# A search over the biaxial strain in the (100) plane for a given density of PdSn4 (Ccce)

For PdSn4 (Ccce), the question was which biaxial strain in the (100) plane would bring the density to 7.824 g/cm³, within 0.010 g/cm³. Runs with PBE in VASP were made to settle it. Calculations were limited to the settings -2.25, -1.5, -0.75 and 0 %.

At −1.5 %, the first calculation gave 7.891 g/cm³.

The result so far was too high. Since stretching a crystal usually lowers its density, the next run used −0.75 %, which gave 7.819 g/cm³.

The value was within the tolerance of the target, which ended the search.

Had we wanted exactly 7.824 g/cm³, interpolation between the runs suggested a setting of about −0.802 %.